On the shear strain between [001] and [010] required for a target band gap in Si3Sn2 (C2/m)

This section determines the shear strain between [001] and [010] at which the band gap of Si3Sn2 (C2/m) reaches 0.226 eV, within 0.006 eV. The answer is obtained from LDA calculations in CP2K. The available runs are restricted to the settings 0, +1.2, +2.4 and +3.6 %.

The first run, at 0 %, gives 0.279 eV. Because the initial run was made at the extreme setting and its value was too high, the search could continue in one direction only. At +1.2 % the value is 0.263 eV. From the last two runs, a linear estimate puts the target at approximately +4.0 %. The next run is therefore at +3.6 %, the nearest setting available, and gives 0.165 eV. A straight line through the last two runs reaches the target at about +2.1 %. The nearest available setting is +2.4 %, which gives 0.223 eV. With this result the target of 0.226 eV is met within the tolerance, and the search ends.